With LDA in VASP, the volume per atom of 10 crystals of space group R-3m is calculated in turn to find one within 0.7 Å³ of 28.4 Å³.

The candidates and their known mean atomic mass are as follows:

```
candidate	mean atomic mass (u)
CuO	40
Sr2SeS	72
MgIn2N2	56
CuPd	85
AgAu	152
NaTiO2	26
SnPbSe2	121
LaAgS2	78
CuAu	130
Bi4Se3	153
```

In earlier results for crystals of space group R-3m, mean atomic mass and volume per atom mostly rise together, a higher mean atomic mass coming with a larger volume per atom. The next candidate is chosen accordingly.

Calculated first, NaTiO2 gives 10.0 Å³. Too low. Moving to a higher mean atomic mass, the next candidate is CuAu (130 u), which yields 14.2 Å³. That is too low, so a crystal with a higher mean atomic mass comes next: Bi4Se3, with 153 u. It gives 28.8 Å³. This is the crystal that was looked for, and the search ends.